# Screening crystals of space group R3 for a target band gap

Using PBEsol in GPAW, candidates from 13 crystals of space group R3 are calculated in turn to find a band gap of 4.62 eV, within 0.20 eV. Relaxation was done separately, with PBE, ahead of these calculations. For guidance, the known mean atomic mass of all candidates:

| candidate | mean atomic mass (u) |
|---|---|
| FeCu3Si4 | 45 |
| Co3PtSi4 | 61 |
| Co3PdSi4 | 49 |
| LuYAl2O6 | 41 |
| Co6PdPtSi8 | 55 |
| Mg2ZrHfO6 | 41 |
| LaAl3O6 | 32 |
| Co3NiSi4 | 43 |
| GaIn3O6 | 51 |
| MgZnGe2O6 | 33 |
| ScGaBi2O6 | 63 |
| LiTaNbAgO6 | 48 |
| Co3NiSn4 | 89 |

Among crystals of space group R3, a higher mean atomic mass has mostly gone with a smaller band gap in earlier results, so that guides which candidate to try.

The search begins with Co3PdSi4, whose band gap is 0.00 eV. Since the value is too low, LaAl3O6 is tried next for its lower mean atomic mass of 32 u. It gives 4.50 eV. The search ends here, with this crystal as the answer.